To find a crystal among 11 crystals of space group I-4m2 with an elastic constant C11 of 81.02 GPa (within 10.00 GPa), candidates were calculated one after another at the MACE-MPA-0 level using MACE. Table entries below give the mean nearest-neighbour distance of each candidate as known from earlier calculations.

| candidate | mean nearest-neighbour distance (Å) |
|---|---|
| GaB2PN2 | 1.7650 |
| FeCoB2 | 1.9534 |
| TaAl2Cu | 2.6699 |
| In2BAsP2 | 2.3597 |
| AlNiAu | 2.5724 |
| HfTiSi2O8 | 1.7096 |
| In5Sb2As3 | 2.7422 |
| ScTaSi2O8 | 1.7180 |
| AlGa2P3 | 2.3813 |
| AlIn2As3 | 2.5859 |
| In5As2P3 | 2.6096 |

Among crystals of space group I-4m2, a larger mean nearest-neighbour distance has mostly gone with a lower elastic constant C11 in earlier results, and the choice of candidates is guided by this.

A first calculation for ScTaSi2O8 gives 363.41 GPa. Being too high, this led us to a candidate with a larger mean nearest-neighbour distance, namely In5Sb2As3 (2.7422 Å), for which the calculation gives 78.15 GPa. This crystal is therefore the one that was looked for, and the search ends after two runs.